We want the biaxial strain in the (100) plane at which WO3 (P2_1/c) has a volume per atom of 13.1 Å³, give or take 0.1 Å³. The runs below use PBEsol in VASP. The choice is limited to -3, 0, +1.5 and +3 %, so any answer has to be one of those.

The first run, at 0 %, gives 13.6 Å³.

At this point the result is too high. The physics helps here: stretching a crystal usually gives it more volume. So -3 % is the sensible next step, and it returns 13.1 Å³. That is within the tolerance, so the search stops here.